The question is at which pressure the mean nearest-neighbour distance of AlGaIn2Se6 (P-6m2) reaches 2.565 Å, within 0.001 Å. I answer it with PET-MAD-S 1.6+D3(BJ) calculations in UPET 0.3.1. I can run the calculations at 0, 0.5, 1 and 1.5 GPa and at no other settings.

The first run, at 1 GPa, gives 2.558 Å. At this point the result is too low, and pressure usually brings the atoms closer together. That points to 0.5 GPa, and the run there gives 2.564 Å. This meets the target 2.565 Å within the tolerance, so no further runs are needed.